The aim is to find the biaxial strain in the (001) plane at which VW2 (Fmmm) has a density of 15.34 g/cm³, to within 0.03 g/cm³. Calculations use PBEsol in ABINIT. Only the settings -1.6, -0.8, 0, +0.8 and +1.6 % can be used.

We start at 0 %. The result is 15.60 g/cm³. The last result is too high, and stretching a crystal usually lowers its density. The next setting is +0.8 %. It yields 15.47 g/cm³. Drawing a straight line through the last two results gives about +1.60 %. At +1.6 %, the nearest setting, the result is 15.33 g/cm³. The target is met within the tolerance, and the search is complete.